### Search over strain along [001] under uniaxial stress for a set density in ScInCu2O4 (C2/m)

At what strain along [001] under uniaxial stress does the density of ScInCu2O4 (C2/m) reach 5.30 g/cm³, within 0.01 g/cm³? Calculations with SevenNet-l3i5 in SevenNet 0.13.0 answer this. Runs are available only at 0, +1, +2 and +3 %.

The first calculation is done at +1 %. It gives 5.32 g/cm³. A value that is too high calls for a change of setting. It is known that stretching a crystal usually lowers its density. This points to +3 %. With +3 %, the value is 5.26 g/cm³. A linear estimate from the last two runs puts the target near +1.7 %. The run is made at +2 %, the closest available setting. The result is 5.29 g/cm³. The result meets the target within the tolerance. No further runs are needed.

Runs, in the order performed:

| strain (%) | density (g/cm³) |
|---|---|
| 1 | 5.32 |
| 3 | 5.26 |
| 2 | 5.29 |